This search looked among 11 crystals of space group P4/nmm for one with a bulk modulus of 316 GPa, within 6 GPa. Candidates were calculated one after another using PBEsol in the unnamed plane-wave code. Earlier calculations had already given the mean nearest-neighbour distance for every candidate, as shown in the following table.

```
candidate  mean nearest-neighbour distance (Å)
ZrTiAg                                  2.8287
LiMgAs                                  2.6109
TaSiSb                                  2.6854
LiMgBi                                  2.8858
ScHfSn                                  2.9691
WO3                                     1.8254
TaSiP                                   2.5355
TiNbN2                                  2.1027
ThCu2Ge2                                2.5567
LiMgSb                                  2.8080
NiAg2Sn                                 2.6983
```

Earlier results for crystals of space group P4/nmm showed that those with a larger mean nearest-neighbour distance mostly had a lower bulk modulus. This guided the choice of candidates.

The first candidate was LiMgSb, with a bulk modulus of 43 GPa. The result was below the target, and the next candidate was chosen with a smaller mean nearest-neighbour distance. This was TiNbN2 (2.1027 Å), which gave 317 GPa. With this, the crystal matching 316 GPa had been found, after two runs.